### Finding the biaxial strain in the (10-10) plane that gives SiC (wurtzite) the volume per atom we want

We want the biaxial strain in the (10-10) plane at which the volume per atom of SiC (wurtzite) reaches 10.869 Å³, within 0.040 Å³, and we find it with PBEsol calculations in Quantum ESPRESSO. The runs are limited to 0, +1.5, +3 and +4.5 %, and nothing in between.

Our first try is at 0 %, and it comes out at 10.335 Å³. Right now we are too low. Here the physics helps: stretching a crystal usually gives it more volume. That points us to +1.5 %, which gives 10.597 Å³.

The linear estimate from the last two runs puts the target at about +3.1 %. So we go to +3 %, the nearest setting we have, which gives 10.865 Å³. We are within the tolerance now, so we can stop. In total it takes three runs.